**Searching films that contain lithium for a target ionisation energy**

Using r2SCAN in VASP, we calculate the ionisation energy of 9 films that contain lithium one by one until we find a value within 0.10 eV of 3.50 eV.

Previous calculations provide the band gap for every candidate:

| candidate | crystal structure | film | band gap (eV) |
|---|---|---|---|
| LiMgAs(110) | half-Heusler | 8.8 Å | 2.022 |
| Ba2Li2CS(11-20) | P-6m2 | 8.3 Å | 0.290 |
| Li2O(111) | antifluorite | 10.5 Å | 3.441 |
| LiBC(11-20) | P6_3/mmc | 5.5 Å | 1.099 |
| Li3ICl2(110) | I4/mmm | 8.2 Å | 5.705 |
| LiInSi2O6(001) | C2/c | 10.1 Å | 2.226 |
| Na5LiC6(010) | Imm2 | 18.2 Å | 3.638 |
| Li2HCl(11-20) | R-3m | 15.0 Å | 4.324 |
| LiGaSe2(110) | I-42d | 4.2 Å | 3.001 |

For films that contain lithium, previous results indicate that the ionisation energy mostly rises with the band gap: a larger band gap tends to mean a higher ionisation energy. The choice of candidate follows this trend.

Run 1: LiInSi2O6(001), giving 6.24 eV. Since the value is too high, the next choice is LiBC(11-20), whose band gap of 1.099 eV is smaller. It yields 4.25 eV. A straight line through the last two results suggests a band gap near 0.674 eV. Ba2Li2CS(11-20), at 0.290 eV, is the nearest remaining candidate and yields 2.25 eV. Based on the results so far and the rule used to guide the search, the crystal we want should have a band gap between 0.290 eV and 1.099 eV. None of the remaining untried candidates falls in that range. The closest result was that of LiBC(11-20), at 4.25 eV.